Using SIESTA 5.4.2 and LDA, the effective hole mass of 13 crystals that contain cadmium is calculated one candidate at a time until a value of 2.202 mₑ within 0.080 mₑ is found. The geometries used here were obtained from an earlier relaxation with PBE. For each candidate, the band gap has been obtained in earlier calculations. The values are as follows.

```
candidate    structure  band gap (eV)
MgZn4CdO6           Cm          0.806
MgZnCd2Te4          Cm          0.868
ScInCdO4          Imma          1.716
MnCd2SeS2         P3m1          0.319
Mg2Zn2CdO5         R3m          0.649
MgZnCd2O4         P3m1          0.335
ZnCdSeS           P3m1          0.608
Mg2Cd3HgTe6         Cm          0.696
HfCd2GeO6           R3          1.844
CdSi2SnO7           C2          2.427
Mg3Cd3TeS5        P31m          1.536
Tl2CdSnTe4       I-42m          0.318
CsRbCdSnI6          Pm          0.842
```

For crystals that contain cadmium, earlier results indicate that the effective hole mass is mostly larger where the band gap is larger. Candidates are chosen accordingly.

1. The effective hole mass of Tl2CdSnTe4, taken first, comes out as 0.435 mₑ.
2. With the result too low, HfCd2GeO6 is calculated next, as its band gap of 1.844 eV is larger. The value obtained is 2.254 mₑ.

This result is close enough to 2.202 mₑ, and the crystal is taken as the one sought. In total, two runs were made.